Finding the strain along [111] under uniaxial stress at which BeSe (zinc blende) has the desired band gap

At what strain along [111] under uniaxial stress does the band gap of BeSe (zinc blende) reach 2.90 eV, within 0.02 eV? This is determined by calculations with rSCAN in VASP. The available settings are limited to -3.6, -2.4, -1.2 and 0 %, and no runs can be made at other values.

A first run is made at 0 %. It gives 3.09 eV. The first value, obtained at the extreme setting, exceeds the target. Only one side is left open, and the next run, with -2.4 %, gives 2.90 eV. The target is 2.90 eV, and this result falls within the tolerance. The search ends after two runs.